The aim here is to find the share of Ga replaced by Al at which the formation energy of Ga4SbAs2P (P-42m) comes to -0.399 eV/atom, within 0.006 eV/atom. Each step is a PBE calculation run in VASP 6.6.1. Calculations are available only at 0, 25, 50, 75 and 100 %, so the answer has to be one of these settings.

At 0 %, the starting point, the result is -0.280 eV/atom. Too high at the outermost setting: the remaining candidates all lie on one side. Moving to 25 %, we obtain -0.308 eV/atom.

That was in the right direction but fell short, so the next run is at 75 %, further along, which gives -0.369 eV/atom. From a straight line through the two latest points, the target should lie at roughly 100 %. A run at 100 %, the nearest setting to this, yields -0.401 eV/atom. This is within the tolerance, so the search ends here.

All of the calculations mentioned so far appear below, listed in the order in which they were run.

```json
[
  {"share replaced (%)": 0, "formation energy (eV/atom)": -0.280},
  {"share replaced (%)": 25, "formation energy (eV/atom)": -0.308},
  {"share replaced (%)": 75, "formation energy (eV/atom)": -0.369},
  {"share replaced (%)": 100, "formation energy (eV/atom)": -0.401}
]
```